We search for the strain along [11-20] under uniaxial stress at which the volume per atom of CdCN2 (R-3m) reaches 13.26 Å³ within 0.01 Å³, computing each run with optB86b-vdW in VASP. Runs are possible only at -1.5, -0.75, 0, +0.75 and +1.5 %, and the search therefore stays within this set.

We start at 0 % and obtain 13.30 Å³. The current value is too high. Since stretching a crystal usually gives it more volume, the search moves to -1.5 %, which gives 13.21 Å³. A straight line through the last two runs reaches the target at about -0.67 %. The nearest available setting is -0.75 %, and it gives 13.26 Å³. This lies within the tolerance, and the search ends after three runs.